Among 10 crystals of three elements, I searched for an effective electron mass of 0.22 mₑ within 0.01 mₑ, running LDA in SIESTA 5.4.2 for one candidate at a time.

Each candidate already has a calculated band gap from earlier work. These are the values:

```
candidate  structure  band gap (eV)
Mg5TeSe4       I-4m2          1.925
Al4AsP3         P3m1          1.553
Zn5Te4Se        Imm2          1.110
NbNO            C2/m          1.648
KYS2            R-3m          1.975
ZnSnO3          C2/m          1.528
Ca2In2O5        C2/c          1.042
Mg3AsH3        Pm-3m          1.803
SrBrF         P4/nmm          5.236
MgZnO2           R3m          1.883
```

Previous results for crystals of three elements say that a larger band gap mostly means a larger effective electron mass, at least within this group. The search relies on that. First candidate: SrBrF, with an effective electron mass of 0.50 mₑ. That is above target. Next is KYS2, with a smaller band gap of 1.975 eV. Result: 0.49 mₑ. Too high, so next a crystal with a smaller band gap: Ca2In2O5 (1.042 eV), which gives 0.21 mₑ. That is close enough to 0.22 mₑ to be within the tolerance, so this crystal is the one sought.